The aim is to find the strain along [100] under uniaxial stress that brings the volume per atom of As2Te3 (C2/m) to 27.738 Å³, to within 0.020 Å³. Calculations use PBEsol+D3 in SIESTA. The available settings are -0.8, 0, +0.8 and +1.6 %, and runs are limited to these.

At 0 %, the first result is 27.486 Å³. It is known that stretching a crystal usually gives it more volume. As the current value is too low, the search moves to +0.8 % and obtains 27.614 Å³. Linearly, the last two runs point to about +1.57 %. Running at +1.6 %, the nearest available, yields 27.734 Å³. That is close enough to the target of 27.738 Å³, and the search stops here.